# Search for a target formation energy among crystals that contain phosphorus

Which of 8 crystals that contain phosphorus has a formation energy of −0.24 eV/atom, within 0.01 eV/atom? To answer this, the formation energy is calculated for one candidate at a time with PBE+D3 in GPAW. The mean atomic mass is already known for every candidate and is listed below.

| candidate | structure | mean atomic mass (u) |
|---|---|---|
| Ga3SbP2 | P3m1 | 65.48 |
| Al2AsP | P3m1 | 39.96 |
| GaBPN | R3m | 31.38 |
| Ga3As2P | Imm2 | 65.00 |
| In2SbP | P-4m2 | 95.59 |
| Al2SbP | P-4m2 | 51.67 |
| GaP | R-3m | 50.35 |
| Ga3InP4 | P-43m | 55.99 |

Guided by earlier results for crystals that contain phosphorus, in which a higher mean atomic mass mostly came with a higher formation energy, the search picks its candidates accordingly.

For the first candidate, GaBPN, the formation energy comes out as −0.46 eV/atom.

The value is below the target. Moving to a higher mean atomic mass, the search turns to Ga3SbP2 (65.48 u), which gives −0.28 eV/atom.

This is too low, so a crystal with a higher mean atomic mass comes next: In2SbP, whose mean atomic mass is 95.59 u. It gives −0.15 eV/atom.

The search ended without a match. Based on the results gathered and the rule that guided the search, the wanted crystal was expected to have a mean atomic mass between 65.48 u and 95.59 u, yet none of the untried candidates fell within that range. The closest result was that of Ga3SbP2, at −0.28 eV/atom.